### Determination of the pressure at which H2C3S2 (P2_1/c) attains a specified lattice parameter b

Calculations with rVV10, carried out in the unnamed code, were used to determine the pressure at which the lattice parameter b of H2C3S2 (P2_1/c) equals 3.562 Å within 0.020 Å. The search is restricted to the computed settings, namely 0, 2, 4, 6 and 8 GPa.

A first calculation at 0 GPa gives 3.918 Å. As pressure usually shortens the lattice parameters, and the value obtained so far was too high, the search continued with 2 GPa. The result was 3.737 Å. From the last two points, a linear estimate puts the target at roughly 3.9 GPa. The nearest setting is 4 GPa, where the result is 3.634 Å. A linear estimate from the last two results places the target near 5.4 GPa. The closest setting, 6 GPa, gives 3.556 Å. The search therefore ends, having required four runs in total.